Target: a Debye temperature of 624 K ± 10 K. Candidates: 13 crystals that contain molybdenum. Method: MACE-MPA-0, MACE 0.3.16, one candidate per run. Earlier calculations give the following values of volume per atom for the candidates.

| candidate | structure | volume per atom (Å³) |
|---|---|---|
| ZrTiMo2N4 | P3m1 | 10.5 |
| PdWMoSi3 | Amm2 | 14.0 |
| ReW6Mo | Pmmm | 16.1 |
| TaW2Mo | P2/m | 16.5 |
| TaNbCo8Mo2 | P3m1 | 12.5 |
| Mo2AsP | P-6m2 | 14.9 |
| Re3MoO12 | Im-3m | 13.8 |
| AgMo | Cmmm | 16.6 |
| TiMo3N2 | Imm2 | 12.1 |
| IrMoO5 | Amm2 | 13.6 |
| AlMo | Cmmm | 15.3 |
| ZrCrMoN3 | P3m1 | 10.4 |
| CrWMoN3 | P3m1 | 9.6 |

For crystals that contain molybdenum, previous results show that the Debye temperature is mostly lower where the volume per atom is larger. The next candidate is chosen with this in mind. First to be calculated is Re3MoO12, with 573 K. Below target. Next: TaNbCo8Mo2, smaller volume per atom (12.5 Å³). Result: 414 K. For TaNbCo8Mo2 the value moved in the wrong direction. The volume per atom is thus not the only factor, and further candidates are calculated. Since the value lies below the target, CrWMoN3 is chosen for its smaller volume per atom of 9.6 Å³. Its result is 617 K. This crystal is therefore the one sought, and no further candidates are examined.